Selecting a crystal by volume per atom from a set of crystals with the rock-salt structure

Using PBE+D3(BJ) calculations in GPAW, one crystal at a time, we look among 14 crystals with the rock-salt structure for a volume per atom of 8.1 Å³, within 1.0 Å³.

Before any calculation, the mean atomic mass of all candidates is known. It is listed below.

| candidate | mean atomic mass (u) |
|---|---|
| LiCl | 21.2 |
| KH | 20.1 |
| InSe | 96.9 |
| AuSe | 138.0 |
| ZnO | 40.7 |
| InS | 73.4 |
| LaBi | 173.9 |
| BaS | 84.7 |
| BiSe | 144.0 |
| KI | 83.0 |
| CaS | 36.1 |
| SrS | 59.8 |
| LaS | 85.5 |
| SiC | 20.0 |

Earlier results give a useful hint here. For crystals with the rock-salt structure, a higher mean atomic mass mostly goes together with a larger volume per atom, so we can use the mean atomic mass of each candidate to guide the choice. For LaS, our first candidate, the result is 24.7 Å³. Since the result is too high, we choose KH, whose mean atomic mass of 20.1 u is lower. The calculation gives 21.6 Å³. We are above the target and therefore move to a lower mean atomic mass. For SiC, at 20.0 u, we find 8.2 Å³. We have therefore found the crystal we were looking for, after three runs in total.